**Finding a crystal with a given elastic constant C11 among crystals of three elements**

The search ran over 9 crystals of three elements, looking for an elastic constant C11 of 102.5 GPa within 9.0 GPa. Candidates were calculated one after another with MACE-MPA-0 in MACE.

Here is the mean nearest-neighbour distance for each candidate, as known from earlier calculations.

```
candidate     structure  mean nearest-neighbour distance (Å)
MgCdS2            P-3m1                                2.672
SrCuO2           P4/mmm                                2.140
KCuO       half-Heusler                                2.565
Ti2MnFe          P4/mmm                                2.565
AlPd2Si2          P-3m1                                2.456
Hf4WSi5            R-3m                                2.617
Al4CuPt          P4/mmm                                2.552
HgPb3Se4           R-3m                                3.039
ErNbC2             R-3m                                2.318
```

We relied on a trend from earlier results for crystals of three elements: a larger mean nearest-neighbour distance mostly came with a lower elastic constant C11. First up was Ti2MnFe. Its elastic constant C11 was 333.9 GPa. With the result above the target, we chose HgPb3Se4, which had a larger mean nearest-neighbour distance at 3.039 Å, and got 20.1 GPa. With the result below the target, we chose MgCdS2, which had a smaller mean nearest-neighbour distance at 2.672 Å, and got 108.0 GPa. This was the crystal we wanted, so we stopped there.